# Determination of the share of Cl replaced by Br that yields a prescribed density in RbCl (rock salt)

Calculations with PBEsol in Quantum ESPRESSO are used to find the share of Cl replaced by Br for which RbCl (rock salt) attains a density of 3.173 g/cm³, to within 0.030 g/cm³. The settings considered here are restricted to 0, 25, 50, 75 and 100 %.

The first run, at 0 %, yields 2.869 g/cm³. The first calculation used the setting at one end of the range and gave a value below the target. The search was accordingly restricted to the remaining side, where 25 % yielded 3.014 g/cm³.

From a straight line through the two most recent results, the target is expected at about 52 %. The run is made at 50 %, the nearest available setting, and gives 3.156 g/cm³. The target is thus reached within the tolerance, and the search was completed after three runs.

A complete list of the runs, arranged chronologically, is given in the following table.

| share replaced (%) | density (g/cm³) |
|---|---|
| 0 | 2.869 |
| 25 | 3.014 |
| 50 | 3.156 |